# Target mean nearest-neighbour distance for MoTeS (P-3m1) and the biaxial strain in the (0001) plane that yields it

Target: a mean nearest-neighbour distance of 2.525 Å for MoTeS (P-3m1), within 0.002 Å. The biaxial strain in the (0001) plane is varied. Runs use PBE+D3(BJ) in VASP 6.6.1. Runs are available only at -3, -1.5, 0, +1.5 and +3 %.

The first run is at 0 %. It gives 2.515 Å.
The value so far is too low. Since stretching a crystal usually moves its atoms apart, the next setting is +3 %. It gives 2.535 Å.
A straight line through the last two runs reaches the target at about +1.5 %. The nearest setting available is +1.5 %. It gives 2.526 Å.
This meets the target. At +1.5 % the value is 2.526 Å. The search took three runs.

The table below gives every run described above, in order.

| strain (%) | mean nearest-neighbour distance (Å) |
|---|---|
| 0 | 2.515 |
| 3 | 2.535 |
| 1.5 | 2.526 |